The ionisation energy across films that contain tin and how to locate a target value

Using SIESTA with PBE, we calculate the ionisation energy of one candidate at a time until one of the 12 films that contain tin comes within 0.100 eV of 6.382 eV. Keep in mind that the structures were not relaxed with the same method: the relaxation was done with PBEsol.

From earlier calculations we already know the band gap of every candidate. These values are collected in the following table.

| candidate | crystal structure | film | band gap (eV) |
|---|---|---|---|
| Si2Ge3Sn(11-20) | P3m1 | 4.1 Å, H-capped | 2.140 |
| CdSnO3(0001) | R-3 | 15.0 Å | 1.457 |
| GeSn(110) | zinc blende | 10.8 Å, H-capped | 0.635 |
| GeSn2C(11-20) | R3m | 5.8 Å | 0.199 |
| GeSnO4(010) | P2_1/c | 9.8 Å | 1.144 |
| Si2GeSnC2(11-20) | P3m1 | 7.0 Å | 0.000 |
| Zr3Sn3Te2S10(110) | – | 8 Å, Te at the surface | 0.286 |
| SnF2(001) | P2_12_12_1 | 16.5 Å | 3.512 |
| ZnSnO3(001) | C2/m | 22.6 Å | 1.704 |
| Na2CdSnS4(001) | I-42m | 6.6 Å | 0.675 |
| Si2Sn(11-20) | P3m1 | 8.2 Å, H-capped | 1.238 |
| Ge2Sn3C(11-20) | P3m1 | 4.1 Å | 0.415 |

The search is guided by a trend seen in earlier results for films that contain tin, where a larger band gap mostly goes with a higher ionisation energy.

1. The search starts at Si2GeSnC2(11-20), and the ionisation energy we obtain is 4.278 eV.
2. Too low. We therefore choose CdSnO3(0001), with a larger band gap of 1.457 eV, and obtain 6.289 eV.

That is within the tolerance, so this crystal is the one we wanted.